We look for the biaxial strain in the (100) plane that gives Co2AuSn (P4/mmm) a Fermi velocity of 2.408 ×10⁵ m/s, to within 0.010 ×10⁵ m/s. Each run is an MVS calculation in VASP. The geometry was not relaxed here. That step used PBEsol beforehand. Only a limited set of settings is available. It consists of -2, -1, 0, +1 and +2 %.

First try: 0 %. This gives 2.536 ×10⁵ m/s. Too high, then. With one run, the direction is not yet clear. We try +1 % next and get 2.470 ×10⁵ m/s. A straight line through the last two runs reaches the target near +1.9 %. The closest available setting is +2 %. It gives 2.402 ×10⁵ m/s. Close enough. The target of 2.408 ×10⁵ m/s is reached, and the search ends after three runs.